### Screening crystals of three elements for a given volume per atom

Which of 13 crystals of three elements has a volume per atom of 27.2 Å³, within 0.8 Å³? We answer this by calculating the volume per atom of one candidate after another with RPBE in SIESTA.

The mean atomic mass of each candidate is already known and is listed below.

```json
[
  {"candidate": "Ge2SnPb", "structure": "P-4m2", "mean atomic mass (u)": 117.8},
  {"candidate": "RbCdF3", "structure": "cubic perovskite", "mean atomic mass (u)": 51.0},
  {"candidate": "NaCaF3", "structure": "cubic perovskite", "mean atomic mass (u)": 24.0},
  {"candidate": "GaInTe2", "structure": "P4/mmm", "mean atomic mass (u)": 109.9},
  {"candidate": "SrScCu10", "structure": "P6/mmm", "mean atomic mass (u)": 64.0},
  {"candidate": "Al3Sb2P", "structure": "I-4m2", "mean atomic mass (u)": 59.2},
  {"candidate": "TiAl2W", "structure": "I4/mmm", "mean atomic mass (u)": 71.4},
  {"candidate": "BaTiO3", "structure": "cubic perovskite", "mean atomic mass (u)": 46.6},
  {"candidate": "NbPO5", "structure": "P4/nmm", "mean atomic mass (u)": 29.1},
  {"candidate": "Na3Li3Bi2", "structure": "P3m1", "mean atomic mass (u)": 63.5},
  {"candidate": "MnCoO2", "structure": "R-3m", "mean atomic mass (u)": 36.5},
  {"candidate": "Sc3InO6", "structure": "R3", "mean atomic mass (u)": 34.6},
  {"candidate": "Ga6InSb7", "structure": "R3m", "mean atomic mass (u)": 99.0}
]
```

Earlier results for crystals of three elements show that those with a higher mean atomic mass mostly have a larger volume per atom. This guides the choice of candidates.

The first candidate is NaCaF3, with a calculated volume per atom of 18.0 Å³. Being below the target, the result calls for a higher mean atomic mass. The next candidate, Al3Sb2P at 59.2 u, gives 27.4 Å³. This matches the target of 27.2 Å³, so the search ends with this crystal.